Among 12 crystals of four elements, which one has an effective hole mass of 2.091 mₑ, within 0.060 mₑ? To answer this, we calculate the effective hole mass with mBJ in VASP, one candidate after another. The structures used here come from an earlier relaxation with PBEsol. For each candidate, the minimum direct gap has already been calculated. We collect these values here.

```
candidate            minimum direct gap (eV)
CaMgZn4As4 (P2/m)                      0.940
MgZn3Hg2Te6 (Cm)                       1.308
Zn3TeSeS (P3m1)                        1.687
CaZn2SeS2 (P3m1)                       3.296
KScHf2O6 (Amm2)                        4.916
YScGaN3 (Imm2)                         2.531
ZnHgTeSe (P3m1)                        0.566
Cd2HgTe2Se (P3m1)                      0.758
Mg3HfSn2O9 (P4/mmm)                    3.490
ZnPbSeS (R3m)                          1.599
CsInP2S6 (Imm2)                        1.927
ZrSnPb2O6 (I4mm)                       3.698
```

We draw on earlier results for crystals of four elements. In these, a larger minimum direct gap usually comes with a larger effective hole mass. The search is guided accordingly.

1. The starting candidate is MgZn3Hg2Te6. The value obtained is 0.332 mₑ.
2. Too low. We move to a larger minimum direct gap and select KScHf2O6, with 4.916 eV. There the value is 2.101 mₑ.

The result matches the target of 2.091 mₑ. This crystal is the one sought.